# Finding the strain along [001] under uniaxial stress at which Zn3CdHgTe5 (Cm) reaches a target band gap

To find the strain along [001] under uniaxial stress that brings the band gap of Zn3CdHgTe5 (Cm) to 1.348 eV (tolerance 0.005 eV), we ran a series of HSE06@PBE calculations in GPAW. Prior to these calculations, all structures were relaxed with PBEsol. Only the settings 0, +1, +2 and +3 % are accessible in the present set of runs.

We started at 0 %, which gives 1.448 eV. +2 % was tried next, because the first run, made at the end of the range of settings, gave a value that was too high and left candidates on one side only. It gave 1.385 eV. A straight line through the last two runs reaches the target at about +3.2 %. The nearest available setting, +3 %, gives 1.349 eV. No further settings were tried, as this value falls within the tolerance. The search thus required three runs.